The target is a formation energy of −0.878 eV/atom, with a tolerance of 0.040 eV/atom, among 8 crystals that contain boron. Each candidate is calculated separately with rVV10 in VASP.

The table lists the mean nearest-neighbour distance for each candidate, as obtained in earlier calculations.

| candidate | structure | mean nearest-neighbour distance (Å) |
|---|---|---|
| InHgB2C2 | P-3m1 | 2.035 |
| TlCu2BSe4 | I-4 | 2.286 |
| AlBP2 | P-6m2 | 2.109 |
| AlB2N3 | R32 | 1.536 |
| InB2N3 | R32 | 1.581 |
| BN | WC type | 1.826 |
| GaB2N3 | R32 | 1.546 |
| GaB2P3 | Imm2 | 2.048 |

The choice follows a trend seen in earlier results for crystals that contain boron: those with a larger mean nearest-neighbour distance mostly have a higher formation energy as well. First up is AlBP2. Its formation energy comes out at 0.356 eV/atom. The last result lies above the target. Going to a smaller mean nearest-neighbour distance, the choice is GaB2N3 with 1.546 Å, giving −0.505 eV/atom. That is too high, so the next pick has a smaller mean nearest-neighbour distance: AlB2N3, with 1.536 Å. It gives −0.877 eV/atom. With this result inside the tolerance, the search is complete after three runs.